# Matching a wanted volume per atom within crystals of space group P-4m2

This search goes through 10 crystals of space group P-4m2 looking for a volume per atom of 14.66 Å³, within 0.80 Å³. We run r2SCAN in GPAW 26.7.0 on one candidate at a time.

For guidance we have the mean atomic mass of all candidates, as follows:

| candidate | mean atomic mass (u) |
|---|---|
| Pt2IN | 132.8 |
| Al2SbAs | 62.7 |
| GeC3 | 27.2 |
| ZrTi3O8 | 30.2 |
| SiPbC2 | 64.8 |
| Ga2SbAs | 84.0 |
| Si2GeC | 35.2 |
| Ga3CuAs2Se2 | 72.6 |
| In2SbAs | 106.6 |
| In2BiP | 117.4 |

Among crystals of space group P-4m2, a higher mean atomic mass has mostly gone with a larger volume per atom in earlier results, so that is our guide here.

We began with Al2SbAs, whose volume per atom comes out at 26.03 Å³.

That is too high, so we moved to a crystal with a lower mean atomic mass: GeC3, at 27.2 u. It gives 8.62 Å³.

A straight line through the last two results puts the target at a mean atomic mass of about 39.5 u. Of the candidates left, Si2GeC comes closest, with 35.2 u, and it gives 15.19 Å³.

That matches the target of 14.66 Å³, so this crystal is our answer and the search is done.